### Finding the share of Tl replaced by Zn that gives LaTl (CsCl type) a set mean nearest-neighbour distance

The mean nearest-neighbour distance of LaTl (CsCl type) depends on the share of Tl replaced by Zn. We look for the setting that gives 3.2576 Å, within 0.0100 Å. Each run uses PBEsol in VASP. The runs exist for 0, 33.3, 66.7 and 100 %, and for no other settings.

The first run, at 0 %, gives 3.3917 Å. The first run used a setting at one end of the range and gave a value that is too high. Only settings on one side remain. The next run therefore uses 66.7 %, which gives 3.2263 Å. The results at 0 % and 66.7 % bracket the target. The next run, at 33.3 %, lies between them and yields 3.2902 Å. Two neighbouring settings, 33.3 % and 66.7 %, enclose the target of 3.2576 Å. Still, both results miss the tolerance, and no setting lies between them. We take 66.7 % as the closest, at 3.2263 Å. The straight-line estimate for the target is about 50 %.